# Finding a crystal with a target maximum gap near the Fermi level among carbon-doped crystals

Which of 12 carbon-doped crystals has a maximum gap near the Fermi level of 1.223 eV, within 0.090 eV? The maximum gap near the Fermi level is computed one candidate at a time with PBE in GPAW. Each candidate's change in volume per atom, from earlier calculations:

```json
[
  {"candidate": "Al3Ga2InAs6", "crystal structure": "Cm", "defect": "C-doped, cell of 24 atoms", "change in volume (%)": -4.9},
  {"candidate": "AlInAsP", "crystal structure": "P3m1", "defect": "C-doped, cell of 36 atoms", "change in volume (%)": -3.3},
  {"candidate": "Si5GeN8", "crystal structure": "Pm", "defect": "C-doped, cell of 42 atoms", "change in volume (%)": 0.8},
  {"candidate": "Ge5SnN8", "crystal structure": "R-3m", "defect": "C-doped, cell of 28 atoms", "change in volume (%)": 0.9},
  {"candidate": "Si3Ge3N8", "crystal structure": "Imm2", "defect": "C-doped, cell of 28 atoms", "change in volume (%)": 1.0},
  {"candidate": "Si7Ge3", "crystal structure": "Imm2", "defect": "C-doped, cell of 30 atoms", "change in volume (%)": -4.6},
  {"candidate": "Y3BePS4", "crystal structure": "P-43m", "defect": "C-doped, cell of 36 atoms", "change in volume (%)": -1.4},
  {"candidate": "Si5Ge", "crystal structure": "P3m1", "defect": "C-doped, cell of 36 atoms", "change in volume (%)": -3.8},
  {"candidate": "AlN", "crystal structure": "wurtzite", "defect": "C-doped, cell of 36 atoms", "change in volume (%)": 1.0},
  {"candidate": "Si2GeN4", "crystal structure": "R3m", "defect": "C-doped, cell of 28 atoms", "change in volume (%)": 1.0},
  {"candidate": "Ga3BAs4", "crystal structure": "P-43m", "defect": "C-doped, cell of 32 atoms", "change in volume (%)": -3.8},
  {"candidate": "AlIn2AsP2", "crystal structure": "P3m1", "defect": "C-doped, cell of 24 atoms", "change in volume (%)": -3.7}
]
```

Earlier results for carbon-doped crystals show that a larger change in volume per atom mostly goes with a larger maximum gap near the Fermi level, which guides the choice here.

The first candidate is C-doped AlN, with a maximum gap near the Fermi level of 3.200 eV. Too high. A smaller change in volume per atom should help, so C-doped Si7Ge3 (-4.6 %) comes next and yields 0.511 eV. Linear estimate: the target sits at a change in volume per atom near -3.1 %. Of the remaining candidates, C-doped AlInAsP (-3.3 %) is closest, giving 0.747 eV. By a linear estimate the target needs a change in volume per atom of about -0.7 %. I ran C-doped Y3BePS4 (-1.4 %), the nearest remaining, and got 1.277 eV. That is the one, so no further candidates need to be checked.